Which of the crystals of space group P2/m has the mean nearest-neighbour distance we want

We have 13 crystals of space group P2/m and want the one whose mean nearest-neighbour distance is 2.67 Å, within 0.02 Å. Each candidate gets its own optB88-vdW calculation in CP2K, one after another.

Each candidate's mean atomic mass is already available, as listed here:

<table>
<tr><th>candidate</th><th>mean atomic mass (u)</th></tr>
<tr><td>TaPtTe4</td><td>147.7</td></tr>
<tr><td>SnSeS</td><td>76.6</td></tr>
<tr><td>ZrSnTe4</td><td>120.1</td></tr>
<tr><td>ZnHgPb6Te8</td><td>158.1</td></tr>
<tr><td>TaPtS4</td><td>84.0</td></tr>
<tr><td>ZrSnS4</td><td>56.4</td></tr>
<tr><td>Sn3Pb5Se8</td><td>126.5</td></tr>
<tr><td>ZnHgPb6Se8</td><td>133.8</td></tr>
<tr><td>Ti3GeO8</td><td>28.7</td></tr>
<tr><td>ZrHfTi2S8</td><td>51.8</td></tr>
<tr><td>TaNb2ReS8</td><td>67.5</td></tr>
<tr><td>PtMoTe4</td><td>133.6</td></tr>
<tr><td>CaScBiTe2Se2</td><td>101.0</td></tr>
</table>

For crystals of space group P2/m, earlier results show that the mean atomic mass and the mean nearest-neighbour distance mostly rise together, with a higher mean atomic mass going along with a larger mean nearest-neighbour distance, and that guides the search.

The first candidate is PtMoTe4, with a mean nearest-neighbour distance of 2.75 Å. The result is too high, so a crystal with a lower mean atomic mass comes next: ZrSnTe4, with a mean atomic mass of 120.1 u. It gives 2.95 Å. The rule of thumb let us down with ZrSnTe4, whose result moved away from the target. The mean atomic mass is only part of the picture, and we continue. We're above the target, so we pick SnSeS, whose mean atomic mass of 76.6 u is lower. That gives 2.68 Å. So the search stops here, since this crystal is the one we were after, found after three runs.